The task is to find the biaxial strain in the (0001) plane that brings the volume per atom of BaAl9Fe2 (P6/mmm) to 17.999 Å³ within 0.020 Å³. To this end, calculations were performed with PBE in VASP. Runs are possible at -1.5, -1, -0.5 and 0 % and at no other settings.

The initial run was made at 0 % and produced 18.207 Å³. It is established that stretching a crystal usually gives it more volume. Given that the value so far is too high, the next setting to examine is -1 %, and its result is 17.994 Å³. This lies within the tolerance of the target, and the search is concluded after two runs.